Adjusting biaxial strain in the (11-20) plane to reach a chosen in-plane stress for MgTi2GeO6 (R3)

This search looks for the biaxial strain in the (11-20) plane giving MgTi2GeO6 (R3) an in-plane stress of 5.3 GPa, with a tolerance of 0.6 GPa. Each run is a PBEsol calculation in VASP. For reference, the available settings are -3, -1.5, +1.5 and +3 %, and no others.

Starting at +1.5 %, the result is 2.7 GPa.

Current result too low. Physically, more stretching needs more tensile stress. That points towards +3 %, which returns 5.2 GPa.

This meets the target of 5.3 GPa to within the tolerance, and the search ends.